**Searching films with (0001) faces that contain silicon for a target work function**

We look among 9 films with (0001) faces that contain silicon for a work function of 4.26 eV, within 0.03 eV. The work function is computed for a single candidate at a time, using PBE in VASP 6.6.1.

Earlier calculations give the mean nearest-neighbour distance of each candidate. The table lists them.

```
candidate        crystal structure                     film  mean nearest-neighbour distance (Å)
VSi2(0001)                  P6_222                   12.7 Å                                2.486
WSi2(0001)                  P6_222                    6.6 Å                                2.534
Hf5Si4Sn6(0001)                  –  13 Å, Si at the surface                                2.792
GaMoSi(0001)                P3_212                   13.2 Å                                2.575
NbSi2(0001)                 P6_222                    6.6 Å                                2.594
MoSi2(0001)                 P6_222                    4.4 Å                                2.514
TaSi2(0001)                 P6_222                    4.4 Å                                2.580
AlCo2Si2(0001)               P-3m1                   18.5 Å                                2.307
ZnIr2Si2(0001)               P-3m1                   11.0 Å                                2.433
```

The choice follows a trend seen in earlier results for films with (0001) faces that contain silicon. In these crystals, the work function mostly falls as the mean nearest-neighbour distance rises. A larger mean nearest-neighbour distance usually means a smaller work function.

First up is ZnIr2Si2(0001), with a work function of 5.06 eV. The result is above the target. We turn to a crystal with a larger mean nearest-neighbour distance: NbSi2(0001), at 2.594 Å. Its result is 4.07 eV. Draw a straight line through the last two points. It reaches the target at a mean nearest-neighbour distance of roughly 2.563 Å. GaMoSi(0001), at 2.575 Å, is the closest match left. It gives 4.11 eV. That falls short. Next is WSi2(0001), whose mean nearest-neighbour distance is smaller at 2.534 Å. The calculation yields 4.32 eV. The search has not found the crystal it was after. Its mean nearest-neighbour distance should be between 2.534 Å and 2.575 Å, judging by the results so far and by the rule that steered the search. None of the candidates not yet tried lies there. The nearest result was for WSi2(0001), at 4.32 eV.